Finding the biaxial strain in the (0001) plane at which ZrNbN2 (P-6m2) reaches a set strain normal to the plane

I want the biaxial strain in the (0001) plane that brings the strain normal to the plane of ZrNbN2 (P-6m2) to 0.258 %, within 0.050 %, and I find it through PBEsol calculations in VASP. The workflow only runs at a fixed set of settings, so I can choose among -1, -0.5, +0.5 and +1 % and no other values.

The first run, at +0.5 %, gives -0.273 %. So far the result has been too low. A crystal that is stretched in a plane usually gets thinner across it, which is why I chose -0.5 % for the next run. The result was 0.265 %. The search is complete after two runs, as the result falls within the tolerance.